Aim: find which of 8 crystals of space group R3m reaches a maximum zone-centre phonon frequency without LO shift of 550 cm⁻¹, give or take 10 cm⁻¹. Method SevenNet-0, program SevenNet, one crystal at a time.

From earlier calculations I already have the bulk modulus of each candidate:

```
candidate     bulk modulus (GPa)
In7Sb2P5                      44
ZrHfGe2O6                     95
Sc2Al2SnC2                    84
MnInAsSe                      47
Al2Ga5Sb4As3                  47
Al7Sb2P5                      72
Si3Ge                         82
Ga7Sb2P5                      61
```

Among crystals of space group R3m, a higher bulk modulus has mostly gone with a higher maximum zone-centre phonon frequency without LO shift in earlier results, so I let the bulk modulus guide my choice.

First candidate: Sc2Al2SnC2. Its maximum zone-centre phonon frequency without LO shift comes out as 641 cm⁻¹. That is above the target. I move to a lower bulk modulus and take Ga7Sb2P5 (61 GPa), which gives 340 cm⁻¹. Too low. I switch to a higher bulk modulus, choosing Si3Ge at 82 GPa: 394 cm⁻¹. Stopping the search. The rule I followed, together with the results so far, points to a bulk modulus between 82 GPa and 84 GPa for the crystal I am after. I have no untried candidate in that window. Of everything I computed, Sc2Al2SnC2 came closest, at 641 cm⁻¹.